For Ga2TeSe (R3m), the question is what biaxial strain in the (0001) plane gives a volume per atom of 26.9 Å³, within 0.1 Å³. Runs at different settings were calculated in VASP 6.6.1 with PBE+D3(BJ). Calculations can only be carried out at the following settings: -2, -1, 0, +1 and +2 %.

The search starts at -2 %, where the result is 26.5 Å³.
At this stage the value is too low. Since stretching a crystal usually gives it more volume, the search moved to 0 %, and the calculation there gave 27.2 Å³.
From the last two runs, a straight line would reach the target near -0.9 %. Since the nearest available setting is -1 %, the next run uses it and gives 26.8 Å³.
The result is within the tolerance, so the search is complete after three runs.